Identifying, among crystals that contain tellurium, a crystal with a specified volume per atom

Which of 12 crystals that contain tellurium has a volume per atom of 30.06 Å³, to within 0.40 Å³? To answer this, the volume per atom is calculated with vdW-DF-cx in VASP for one candidate at a time.

The following table lists the candidates together with their known mean atomic mass.

| candidate | structure | mean atomic mass (u) |
|---|---|---|
| CrAgTe2 | P-3m1 | 103.77 |
| Zn2TeS | R3m | 72.60 |
| HgPbTe2 | P-4m2 | 165.75 |
| Bi2Te2Se | R-3m | 150.43 |
| GeSb2Te4 | R3m | 118.08 |
| Cd5TeS4 | R3m | 81.79 |
| MgTe | wurtzite | 75.95 |
| BiSbTe2 | P3m1 | 146.48 |
| In4Te2SeS | P3m1 | 103.19 |
| Al4TeSe2S | P3m1 | 53.19 |
| SnTe | rock salt | 123.16 |
| In4TeSe2S | P3m1 | 97.11 |

The choice is guided by a trend in earlier results for crystals that contain tellurium: those with a higher mean atomic mass mostly show a larger volume per atom.

The first candidate is Zn2TeS, for which the volume per atom comes out as 23.76 Å³. To raise the result, the search moves to a higher mean atomic mass, selecting GeSb2Te4 (118.08 u). The value obtained is 30.36 Å³. This identifies the crystal sought, and the search concludes after two runs.